To find which of 13 crystals that contain zinc had a shear modulus of 14.40 GPa (tolerance 0.90 GPa), I calculated the shear modulus candidate by candidate using SIESTA with vdW-DF-cx. Earlier calculations had given the volume per atom for every candidate, listed below.

```json
[
  {"candidate": "ZnAg2SnS4 (I-42m)", "volume per atom (Å³)": 23.04},
  {"candidate": "Zn4TeSe3 (P-43m)", "volume per atom (Å³)": 24.78},
  {"candidate": "MgZn4Se2S3 (R3m)", "volume per atom (Å³)": 22.06},
  {"candidate": "ZnO (P4_2/mnm)", "volume per atom (Å³)": 12.62},
  {"candidate": "TiZnCu2S4 (I-42m)", "volume per atom (Å³)": 18.74},
  {"candidate": "ZnS (P6_3mc)", "volume per atom (Å³)": 19.43},
  {"candidate": "MgZnSe2 (P3m1)", "volume per atom (Å³)": 25.20},
  {"candidate": "Zn2NiCu (Pmmm)", "volume per atom (Å³)": 11.98},
  {"candidate": "CaZnTe2 (R-3m)", "volume per atom (Å³)": 27.81},
  {"candidate": "MgZnSe2 (R-3m)", "volume per atom (Å³)": 20.04},
  {"candidate": "Zn6Mo (Fm-3m)", "volume per atom (Å³)": 15.41},
  {"candidate": "ZnCdTe2 (P3m1)", "volume per atom (Å³)": 32.03},
  {"candidate": "ZnCdSe2 (P3m1)", "volume per atom (Å³)": 26.02}
]
```

In earlier results for crystals that contain zinc, the shear modulus was mostly lower when the volume per atom was larger, which I used to pick the next candidate.

The first candidate was Zn6Mo, and its shear modulus came out as 51.47 GPa. That was too high, so I took a crystal with a larger volume per atom next: ZnCdTe2, with a volume per atom of 32.03 Å³. It gave 15.02 GPa. Since that was close enough to 14.40 GPa, this crystal was the one sought.